The question is at which pressure the density of ZnReS4 (P2/m) reaches 6.75 g/cm³, within 0.03 g/cm³. I answer it with PBEsol calculations in VASP. I can run the calculations only at the following settings: 0, 3, 6, 9 and 12 GPa.

I begin with a run at 6 GPa and obtain 6.63 g/cm³. So far the value is too low. It is known that pressure raises the density. I therefore choose 12 GPa as the next setting and obtain 6.88 g/cm³. From a straight line through the last two results, I expect the target near 8.9 GPa. At 9 GPa, the nearest setting I can use, the result is 6.76 g/cm³. That meets the target of 6.75 g/cm³ within the tolerance, and the search ends after three runs.

I list the complete sequence of runs below, in the order in which I performed them.

| pressure (GPa) | density (g/cm³) |
|---|---|
| 6 | 6.63 |
| 12 | 6.88 |
| 9 | 6.76 |